## Finding a target band gap among crystals that contain fluorine

One candidate at a time, the band gap of 15 crystals that contain fluorine is calculated with PBEsol in VASP until one comes to 3.88 eV, within 0.30 eV. The table below lists the mean atomic mass already known for each candidate.

| candidate | structure | mean atomic mass (u) |
|---|---|---|
| NaF | rock salt | 21 |
| KMgF3 | R-3m | 24 |
| Zn4Si4As7F | P1 | 57 |
| LaBiS2F | P4/nmm | 86 |
| LiHF2 | C2/m | 11 |
| K8MgZn7F24 | P1 | 31 |
| BaHF | P4/nmm | 52 |
| ZnBrF | R3m | 55 |
| KF | P6_3/mmc | 29 |
| MnF2 | rutile | 31 |
| Cs2BrF | R-3m | 91 |
| MgF2 | rutile | 21 |
| HgF2 | fluorite | 80 |
| K4Mg3CuF12 | P4/mmm | 26 |
| PbF2 | P2_1/m | 82 |

Trend from earlier results, limited to crystals that contain fluorine: higher mean atomic mass, mostly smaller band gap. Candidates are picked accordingly.

The first candidate is ZnBrF, with a calculated band gap of 1.60 eV. This is too low, so the next candidate has a lower mean atomic mass: K8MgZn7F24, with 31 u. It gives 4.95 eV. This is too high, so the next candidate has a higher mean atomic mass: BaHF, with 52 u. It gives 4.04 eV. This crystal meets the criterion, so no further candidates are checked.